This search covers 10 crystals of space group P-43m. The goal is a minimum optical phonon frequency of 104 cm⁻¹, within 10 cm⁻¹. Each candidate is calculated in turn with PBE in Quantum ESPRESSO 7.5. The table below lists the bulk modulus of each candidate. These values come from earlier calculations.

\begin{tabular}{lr}
\hline
candidate & bulk modulus (GPa) \\
\hline
Al4As3P & 70.9 \\
InB3N4 & 260.0 \\
Al4PN3 & 148.2 \\
B4PN3 & 276.1 \\
Mg4HfN4 & 129.2 \\
Al3BP4 & 95.0 \\
SiC7 & 333.1 \\
Y3GaN4 & 117.0 \\
Al4AsP3 & 77.3 \\
LiGaF4 & 40.5 \\
\hline
\end{tabular}

Earlier results for crystals of space group P-43m show a trend. Those with a higher bulk modulus mostly have a higher minimum optical phonon frequency. This trend guides the choice of candidates.

The first crystal tried is InB3N4, with a minimum optical phonon frequency of 268 cm⁻¹.

This lies above the target. Next is Al4PN3, whose bulk modulus is lower, at 148.2 GPa. Its result is 239 cm⁻¹.

This is too high. So a crystal with a lower bulk modulus is next: Al4As3P, with 70.9 GPa. It gives 100 cm⁻¹.

The result is within the tolerance of the target. This crystal is the answer, found after three runs.